## Finding the biaxial strain in the (11-20) plane at which ScInO3 (P3m1) reaches a target band gap

For ScInO3 (P3m1), we look for the biaxial strain in the (11-20) plane that gives a band gap of 3.535 eV within 0.010 eV. Each run is a calculation with HSE06 in VASP. The calculations use structures that had previously been relaxed with r2SCAN. The setup permits calculations at -2.4, -1.2, 0, +1.2 and +2.4 %, and no other values can be chosen.

At 0 %, the calculation yields 3.632 eV. The result exceeds the target. With only one run, the direction is not yet known, so +1.2 % is tried next, giving 3.541 eV. This result lies within the tolerance of the target, and the search ends here.